The volume per atom of BaO2 (I4/mmm) as the strain along [110] under uniaxial stress is varied

We want to know the strain along [110] under uniaxial stress for which the volume per atom of BaO2 (I4/mmm) comes to 16.219 Å³ within 0.010 Å³. Calculations with PBEsol, carried out in Quantum ESPRESSO, will tell us. For this task, the runs have been set up at -1.5, -0.75, 0, +0.75 and +1.5 % and at no other settings.

A first run at +1.5 % gives a value of 16.422 Å³.

Our current result is too high, and we know that stretching a crystal usually gives it more volume. This tells us which side of the range to search, and the next run, with 0 %, gives 16.287 Å³.

A linear estimate from the last two runs puts the target at roughly -0.76 %. The nearest setting available is -0.75 %, which gives 16.223 Å³.

Since the value now falls within the tolerance, no further runs are needed, and the search finishes after three runs.